The aim is to find the pressure that brings the width of the top valence band of AlSb (zinc blende) to 2.90 eV within 0.06 eV, using PBE calculations performed in the unnamed code. The available runs are restricted to the settings -2, -1, 0, 0.9, 2.1, 4.5, 9, 15, 22.5 and 30 GPa.

The search starts at 0 GPa, where the result is 2.59 eV.
The value is too low, but one run alone does not indicate the direction of change, so a second run follows at 0.9 GPa, giving 2.65 eV.
From the last two runs, a linear estimate puts the target at approximately 4.65 GPa. The next run is therefore at 4.5 GPa, the nearest setting available, and gives 2.86 eV.
With this result the target of 2.90 eV is met within the tolerance, and the search ends.

All calculations are collected in the following table, in order of execution.

```
pressure (GPa),top valence band width (eV)
0,2.59
0.9,2.65
4.5,2.86
```